Matching a required ionisation energy among films that contain selenium

Among 11 films that contain selenium, one with an ionisation energy of 5.575 eV, within 0.070 eV, is sought. Calculations use r2SCAN in VASP, one candidate per run.

The mean nearest-neighbour distance of each candidate is known from earlier calculations and is listed below.

| candidate | crystal structure | film | mean nearest-neighbour distance (Å) |
|---|---|---|---|
| Zn3TeSeS(100) | Imm2 | 8.1 Å | 2.3862 |
| MgSe(110) | zinc blende | 6.3 Å | 2.5116 |
| Sn3Te2Se(11-20) | P-3m1 | 8.7 Å | 2.8661 |
| ZnCdSe2(11-20) | P3m1 | 6.2 Å | 2.4598 |
| Zn2BeSeS2(11-20) | P3m1 | 7.5 Å | 2.1982 |
| Cd5TeSe2S2(100) | I-4m2 | 4.3 Å | 2.5476 |
| Hg2TeSe(11-20) | R3m | 6.9 Å | 2.6798 |
| SnSe(001) | rock salt | 15.0 Å | 2.8449 |
| ZnCd2TeSe2(11-20) | P3m1 | 4.4 Å | 2.5173 |
| SrSe(110) | rock salt | 13.2 Å | 3.0553 |
| MgCdSe2(11-20) | R-3m | 7.9 Å | 2.5956 |

In earlier results for films that contain selenium, the mean nearest-neighbour distance and the ionisation energy mostly move in opposite directions. A candidate with a larger mean nearest-neighbour distance is therefore expected to have a lower ionisation energy.

First run: Sn3Te2Se(11-20), giving 4.691 eV.

MgCdSe2(11-20) follows, chosen for its smaller mean nearest-neighbour distance of 2.5956 Å. Result: 5.305 eV.

A straight line through the last two results puts the target at a mean nearest-neighbour distance of about 2.4767 Å. Closest among those left is ZnCdSe2(11-20) (2.4598 Å), which gives 6.096 eV.

The last two results, joined by a straight line, point to a mean nearest-neighbour distance of about 2.5492 Å. Next is Cd5TeSe2S2(100) (2.5476 Å): 5.582 eV.

Search complete: Cd5TeSe2S2(100), with 5.582 eV, after four runs.